This search covered 16 crystals that contain iron and sought a density of 11.2 g/cm³, within 0.3 g/cm³. Each candidate was calculated individually with SevenNet-0 using SevenNet.

For all candidates, the mean atomic mass was available beforehand and is listed below.

| candidate | structure | mean atomic mass (u) |
|---|---|---|
| Fe3Ni2Pt | Pmma | 80.00 |
| GaFe6Sn | P4/mmm | 65.44 |
| HfFeGe | P-62m | 102.32 |
| LaSc2FeO6 | R32 | 38.07 |
| FeNiB2 | I-4m2 | 34.04 |
| Al2InFe3Co6 | Immm | 57.49 |
| Cs2LiFeF6 | P-3m1 | 44.26 |
| Sr2FeCuSO3 | P4/nmm | 46.84 |
| FeCoNi2 | F-43m | 58.04 |
| MnFe2Co | P3m1 | 56.39 |
| FeNi2Pt12 | I4/m | 167.61 |
| Fe4CoNi3 | I4/mmm | 57.30 |
| Mg2Fe3Co3C2 | P4mm | 41.70 |
| Fe2CoPtB2 | Cm | 64.55 |
| LiFeF4 | I4_1/amd | 23.13 |
| FeCoNi | P3m1 | 57.82 |

Earlier results for crystals that contain iron showed that those with a higher mean atomic mass mostly had a higher density. This trend guided the choice of candidates. We began with Al2InFe3Co6, which gave 7.8 g/cm³. Since the value fell short of the target, the next candidate was chosen with a higher mean atomic mass. The calculation for Fe3Ni2Pt (80.00 u) yielded 11.0 g/cm³. This crystal was therefore identified as the one sought, and the search ended after two runs.